Task: find the strain along [1-100] under uniaxial stress that brings the band gap of AlInP2 (P3m1) to 1.779 eV (tolerance 0.008 eV). Method: HSE06@PBE, program: GPAW. The crystal structures had been relaxed with PBEsol beforehand. The calculations are restricted to the settings 0, +1, +2 and +3 %.

At +2 %, the first run yields 1.669 eV. Since the value is below the target and one run gives no direction, the next run is at +1 %. The result is 1.725 eV. From the last two runs, a straight line puts the target near 0.0 %. Taking the closest setting, 0 %, gives 1.778 eV. The result lies within the tolerance, and the search stops here, after three runs.